Among 9 crystals of space group P4/nmm, one with a Debye temperature of 435.7 K, within 10.0 K, was sought by calculating candidates in sequence with UPET and PET-OMat-S. The search draws on the known mean atomic mass of each candidate, given in this table.

```
candidate	mean atomic mass (u)
ZrTiCu	67.5
LiBeBi	75.0
TiNbCu	68.1
NbSiAs	65.3
NbMo	94.4
Mn2AlCo4Ge	55.7
LiBeSb	45.9
LiBeAs	30.3
LiBeP	15.6
```

In earlier results for crystals of space group P4/nmm, those with a higher mean atomic mass mostly had a lower Debye temperature. I relied on this when choosing the next candidate.

I began with NbSiAs, which gave 492.3 K.

The value was too high. LiBeBi has a higher mean atomic mass (75.0 u) and gave 193.3 K.

A straight line through the last two results put the target at a mean atomic mass of about 67.1 u. Of the remaining candidates, ZrTiCu came nearest (67.5 u) and gave 297.5 K.

The search produced no crystal with the desired property. The closest value, 492.3 K, was obtained for NbSiAs. According to the computed results and the selection rule, a suitable crystal should have a mean atomic mass between 65.3 u and 67.5 u, but none of the candidates still untried has a mean atomic mass in that range.